There are 11 crystals that contain gallium to choose from. We look for one with a volume per atom of 27.62 Å³, within 0.70 Å³. The volume per atom is calculated with PBEsol in VASP 6.6.1, one candidate at a time.

The following table gives the known mean atomic mass of every candidate.

```
candidate,structure,mean atomic mass (u)
AlGaIn2Sb4,Pmm2,101.67
AlGa3In4N8,P3m1,50.47
Al4GaBN6,Cm,22.71
GaAlP2,P3m1,39.66
ZrGa3,Cu3Au type,75.10
GaInSe3,I4/mcm,84.29
GaBAsP,P3m1,46.61
GaIn5As5P,P3m1,87.45
ErGa2,P6/mmm,102.24
Ga5SbAs3P,R3m,72.61
Ga5InN6,P2/m,45.62
```

Earlier results for crystals that contain gallium show a trend. Those with a higher mean atomic mass mostly have a larger volume per atom. We use this to choose the next candidate. We begin with AlGa3In4N8, which gives 13.28 Å³. The last result is too low. We therefore try AlGaIn2Sb4, whose mean atomic mass of 101.67 u is higher. This gives 31.67 Å³. By a straight line through the last two results, we need a mean atomic mass of about 90.39 u. GaIn5As5P has 87.45 u, the nearest value left. Its result is 26.86 Å³. The search ends here without a match. Based on the results so far and the rule that guided the search, the wanted crystal should have a mean atomic mass between 87.45 u and 101.67 u. None of the untried candidates has a mean atomic mass in that range. The closest result was that of GaIn5As5P, with 26.86 Å³. The search took three runs in total.